**Which of the films with (0001) faces has the wanted ionisation energy**

Question: which of 16 films with (0001) faces has an ionisation energy of 3.837 eV, within 0.200 eV? The ionisation energy is calculated with PBEsol in GPAW, one candidate at a time.

The table lists the band gap of each candidate, as known from earlier calculations.

| candidate | crystal structure | film | band gap (eV) |
|---|---|---|---|
| Ge15P2N18(0001) | – | 8 Å, P at the surface | 1.00 |
| Ge15Sb2N18(0001) | – | 8 Å, Sb at the surface | 0.72 |
| Mg3P2(0001) | P-3m1 | 13.0 Å | 1.71 |
| Ga2Se3(0001) | P6_122 | 12.8 Å | 1.05 |
| TiZnO3(0001) | R-3 | 4.6 Å | 2.77 |
| GeO2(0001) | P3_121 | 13.3 Å | 3.28 |
| CO2(0001) | P3_121 | 4.6 Å | 5.47 |
| Bi2O3(0001) | R-3c | 9.2 Å | 1.98 |
| RbMo3Te3(0001) | P6_3/m | 4.6 Å | 0.16 |
| LuF3(0001) | P-3c1 | 3.4 Å | 6.05 |
| AlInTe3(0001) | R-3 | 6.5 Å | 0.34 |
| Y2Al8O15(0001) | – | 11 Å, Y at the surface | 0.67 |
| Ge(0001) | P6_3/mmc | 13.1 Å, H-capped | 0.20 |
| ScInO3(0001) | R-3 | 14.4 Å | 2.96 |
| MgSnO3(0001) | R-3 | 9.4 Å | 3.06 |
| Lu2O3(0001) | P-3m1 | 11.4 Å | 3.54 |

For films with (0001) faces, earlier results suggest that the ionisation energy is mostly higher where the band gap is larger, so the choice follows the band gap.

1. First candidate: TiZnO3(0001), with an ionisation energy of 6.055 eV.
2. The result is too high. Next comes Y2Al8O15(0001), whose band gap is smaller (0.67 eV). It gives 1.739 eV.
3. Linear estimate: a band gap of about 1.69 eV. Nearest remaining candidate Mg3P2(0001) (1.71 eV), result 3.906 eV.

This is the crystal that was wanted, and the search ends.